I looked for the pressure at which the mean nearest-neighbour distance of HfNb4N5 (Immm) reaches 2.1522 Å, within 0.0010 Å, by calculating it with PBEsol in Quantum ESPRESSO 7.5. Only 0, 5, 10 and 15 GPa can be used as settings.

I started at 0 GPa, which gives 2.1813 Å. I found the value to be too high. As pressure usually brings the atoms closer together, the next setting to try was 10 GPa, and it gave 2.1614 Å. Drawing a straight line through the two most recent results puts the target at roughly 14.6 GPa. The nearest setting I can use is 15 GPa. It gives 2.1524 Å. That is close enough to the target of 2.1522 Å, and no further runs were needed.